The goal is the biaxial strain in its plane that brings the density of states near the Fermi level of VWS4 (single layer) to 0.457 states/eV per atom, within 0.008 states/eV per atom. We calculate with PBEsol in GPAW 26.7.0. For this question, the data set offers runs at -3, -1.5, 0, +1.5 and +3 % and nowhere else.

The first run, at 0 %, gives 0.511 states/eV per atom. Too high, but one run leaves the direction unknown. We therefore run at -1.5 %, which yields 0.557 states/eV per atom.

A straight line through the last two runs reaches the target at about +1.8 %. The nearest available setting is +1.5 %, which gives 0.481 states/eV per atom. A straight line through the two latest runs hits the target at roughly +2.4 %. At +3 %, the nearest available setting, the result is 0.461 states/eV per atom. This value falls within the tolerance of the target, so the search ends here after four runs.

The following table records all runs from this section in the order they ran.

| strain (%) | DOS within 0.2 eV of the Fermi level (states/eV per atom) |
|---|---|
| 0 | 0.511 |
| -1.5 | 0.557 |
| 1.5 | 0.481 |
| 3 | 0.461 |